We search 9 films with (100) faces for an electron affinity of 3.128 eV, allowing a deviation of 0.060 eV. The calculations, one candidate at a time, use HSE06@PBE in GPAW. Before these calculations, all structures were relaxed with a different method, PBE. Earlier calculations already give the band gap for each candidate, as listed in the following table.

| candidate | crystal structure | film | band gap (eV) |
|---|---|---|---|
| Al4GaAs5(100) | Imm2 | 4.1 Å | 2.565 |
| Al2Ga3AsP4(100) | Imm2 | 3.9 Å | 2.718 |
| Bi2Se3(100) | Pnma | 17.5 Å | 1.493 |
| CsNa2BO3(100) | Pmmn | 11.7 Å | 3.820 |
| MgH2(100) | rutile | 13.5 Å | 4.499 |
| AlIn4P5(100) | I-4 | 18.5 Å | 1.631 |
| AlGa2SbAs2(100) | Imm2 | 8.4 Å | 1.318 |
| ZrHfO4(100) | Cmmm | 13.8 Å | 5.629 |
| SrZnPF(100) | – | 8 Å, Zn at the surface | 2.003 |

Since earlier results for films with (100) faces show that those with a larger band gap mostly have a smaller electron affinity, we let the band gap guide our choice.

The first candidate is CsNa2BO3(100), and the calculation gives 1.542 eV. Because the value is below the target, we look for a smaller band gap and take AlGa2SbAs2(100) (1.318 eV). Its result is 3.814 eV. A straight line through the last two results puts the target at a band gap of about 2.073 eV. Of the candidates left, SrZnPF(100) is closest, at 2.003 eV. It gives 2.376 eV. From the last two results, a linear estimate gives a band gap of roughly 1.645 eV. Among the candidates left, AlIn4P5(100) is nearest with 1.631 eV. The result is 3.111 eV. The search among the crystals is complete, since this one meets the target of 3.128 eV.